We look for the biaxial strain in the (0001) plane at which Al3Ga3As2N4 (P3m1) has a volume per atom of 14.645 Å³. A result within 0.020 Å³ of this counts as a match. All runs use PBEsol in Quantum ESPRESSO 7.5. Only the following settings are open to us for calculations: 0, +0.8, +1.6 and +2.4 %. Any answer must come from one of these.

To start, we run the calculation at 0 %. It gives 14.191 Å³. At this point the result is too low. Here a basic fact helps us: stretching a crystal usually gives it more volume. Following it, we choose +1.6 % for the next run and obtain 14.496 Å³. The last two runs define a straight line, and that line reaches the target near +2.38 %. The closest setting on offer is +2.4 %. It gives 14.646 Å³. We have reached 14.645 Å³ within the tolerance, and the search ends here.

To keep track of the steps, all runs are collected here in the order they were carried out.

```
strain (%)  volume per atom (Å³)
0                         14.191
1.6                       14.496
2.4                       14.646
```